## NbMoSe4 (single layer): finding the share of Se replaced by S that gives the wanted formation energy

Our target is a formation energy of -0.841 eV/atom for NbMoSe4 (single layer), within 0.010 eV/atom. We vary the share of Se replaced by S and calculate each setting with r2SCAN in VASP 6.6.1. We restrict the search to 0, 25, 50, 75 and 100 %, since the setup allows runs at these settings only.

We start at 50 % and get -0.959 eV/atom. Too low so far. To learn which way to go, we add a run at 75 %, which gives -1.022 eV/atom. By a linear estimate, the target lies at about 3 %. The run at 0 %, the nearest available setting, gives -0.836 eV/atom. That meets the tolerance, and the search for -0.841 eV/atom ends here.